Question: which of 12 films with (111) faces reaches a surface energy of 0.522 J/m², within 0.080 J/m²? I compute candidates one by one using PBEsol in VASP.

Earlier calculations give the mean nearest-neighbour distance of each candidate:

| candidate | crystal structure | film | mean nearest-neighbour distance (Å) |
|---|---|---|---|
| InPt3(111) | Cu3Au type | 6.9 Å | 2.78 |
| Ti2Ni(111) | antifluorite | 13.3 Å | 2.48 |
| W(111) | bcc | 4.6 Å | 2.49 |
| Ni3Si(111) | Cu3Au type | 4.0 Å | 2.39 |
| CuAu3(111) | Cu3Au type | 4.6 Å | 2.69 |
| Rh2P(111) | antifluorite | 19.0 Å | 2.37 |
| FePd3(111) | Cu3Au type | 11.0 Å | 2.63 |
| TiAg3(111) | Cu3Au type | 7.1 Å | 2.85 |
| MnNi3(111) | Cu3Au type | 6.1 Å | 2.45 |
| SrF2(111) | fluorite | 16.6 Å | 2.49 |
| Mg2Si(111) | antifluorite | 11.0 Å | 2.70 |
| Cd3Au(111) | Cu3Au type | 9.8 Å | 2.94 |

Earlier results for films with (111) faces show that those with a larger mean nearest-neighbour distance mostly have a lower surface energy. I use this to guide the choice.

First, InPt3(111): 1.546 J/m². That is too high, so I turn to a crystal with a larger mean nearest-neighbour distance: Cd3Au(111), at 2.94 Å. It gives 0.534 J/m². That puts it within the tolerance of the target, so this is the crystal sought, found after two runs.